We look for the pressure that gives ScAlIn4N6 (P3m1) a change in volume per atom of -2.82 %, within 0.30 %, using LDA calculations in CP2K 2026.2. For this exercise, the available settings are limited to 5, 10, 15 and 20 GPa.

A first calculation at 20 GPa yields -9.87 %.
Since the starting setting was an extreme one and its result came out too low, the search can only move in one direction. Trying 15 GPa gives -7.85 %.
From a linear estimate based on the last two runs, the target lies near 2.5 GPa. The closest setting we can use is 5 GPa, giving -2.99 %.
That is close enough to -2.82 % to lie within the tolerance, so the search stops after three runs.